Calculations with PBEsol in Quantum ESPRESSO 7.5 are used to determine the pressure at which the bulk modulus of Os (hcp) equals 435.22 GPa, within a tolerance of 1.00 GPa. Calculations can be carried out only at the following settings: 0, 1.5, 3 and 6 GPa.

The first run, at 3 GPa, gives 449.48 GPa. Too high so far. To find out which way the value moves, we try 0 GPa and obtain 435.25 GPa. This agrees with the target of 435.22 GPa within the tolerance, which concludes the search after two runs.